Runs at different values of the pressure were performed with LDA in SIESTA 5.4.2 in order to bring the lattice parameter a of ZrNbPb2O6 (P4/mmm) to 5.68 Å, within 0.01 Å. Runs are possible at 0, 4, 8 and 12 GPa only, and no other settings were considered.

At 0 GPa, a value of 5.75 Å is obtained. It is known that pressure usually shortens the lattice parameters. With the value so far too high, 4 GPa was therefore calculated next, giving 5.72 Å.

Assuming a linear dependence between the last two points, the target would be reached at about 9.3 GPa. At 8 GPa, the nearest setting available, 5.68 Å is obtained. The result therefore agrees with the target of 5.68 Å within the tolerance, so no further runs were made. In total, three runs were required.